We look for the biaxial strain in the (0001) plane that brings the band gap of NaBiS2 (R-3m) to 2.174 eV, to within 0.006 eV, with HSE06@PBE calculations run in GPAW. All crystal structures had been relaxed with PBEsol before these calculations. No setting other than -1.6, -0.8, 0, +0.8 and +1.6 % can be run.

Starting point: -1.6 %, giving 2.187 eV. The first run used an end setting of the range and its result was too high, so only settings on one side remain. The next is 0 %, which gives 2.131 eV. Since the runs at -1.6 % and 0 % bracket the target, we try -0.8 % in between and get 2.173 eV. The result is close enough to 2.174 eV, and the search ends here.